Solution sheet: band gap of films that contain arsenic

Goal: a band gap of 0.259 eV, within 0.060 eV. Candidates: 16 films that contain arsenic. Method: PBE in the unnamed plane-wave code, one candidate per run. The mean nearest-neighbour distance of every candidate is known from earlier calculations. Here they are.

| candidate | crystal structure | film | mean nearest-neighbour distance (Å) |
|---|---|---|---|
| TaNb3AsP3(010) | Cm | 8.4 Å | 2.4810 |
| Al2AsP(11-20) | R3m | 9.9 Å | 2.3935 |
| Ga2InAs3(100) | Imm2 | 4.1 Å | 2.4672 |
| GaInSbAs(11-20) | R3m | 6.6 Å | 2.6094 |
| Al2Ga2InAs2P3(010) | Cm | 4.0 Å | 2.3598 |
| In5As4N(11-20) | R3m | 8.5 Å | 2.5015 |
| Mg2Sn2As3(11-20) | R3m | 6.1 Å | 2.6719 |
| AlGaInAs3(010) | – | 10 Å, As at the surface | 2.5084 |
| WAs2(100) | C2/m | 16.0 Å | 2.5730 |
| Sn4As3(10-11) | R-3m | 7.2 Å | 2.7788 |
| MnCuAs(010) | Pnma | 7.4 Å | 2.4271 |
| Al2Ga3SbAs4(010) | Imm2 | 4.1 Å | 2.4462 |
| InAs(110) | zinc blende | 19.6 Å | 2.6665 |
| AlInAs2(11-20) | R3m | 6.3 Å | 2.5146 |
| TiMnSbAs(11-20) | P3m1 | 7.5 Å | 2.5445 |
| Al2Ga2Sb3As(11-20) | R3m | 8.7 Å | 2.6003 |

We choose by mean nearest-neighbour distance. For films that contain arsenic, a larger mean nearest-neighbour distance has mostly gone with a smaller band gap. The first candidate is Ga2InAs3(100). Its band gap comes out as 1.509 eV. Too high. Next is InAs(110), whose mean nearest-neighbour distance is larger (2.6665 Å). The result is 0.270 eV. The result meets 0.259 eV. This is the crystal we sought, found after two runs.